The question is at which strain along [100] under uniaxial stress the band gap of K2Sr3La2O7 (Immm) reaches 2.064 eV, within 0.010 eV. Calculations with PBEsol in Quantum ESPRESSO answer it. The available settings are limited to -1.2, 0, +1.2 and +2.4 %.

The first run is at 0 %. It gives 2.132 eV.

The value so far is too high. The direction of change is not yet known. A run at -1.2 % is made to find it. It gives 2.067 eV. The result lies within the tolerance. The search took two runs in total.